At which thickness of a film with (001) faces does the minimum direct gap of YbTe (rock salt) come to 2.18 eV, within 0.02 eV? Calculations with HSE03 in VASP answer the question. All structures use geometries that r2SCAN relaxed beforehand. A run is possible at 6.2, 9.3, 12.5 and 15.6 Å, and at no setting in between or beyond.

The first run, at 15.6 Å, gives 2.03 eV. The search opens at the extreme setting, and the result falls short of the target. Settings on one side are all that is left, and the next run, at 12.5 Å, yields 2.10 eV.

The last step goes the right way but not far enough, so the next run moves on to 9.3 Å. It gives 2.18 eV. This lies within the tolerance, so the search stops.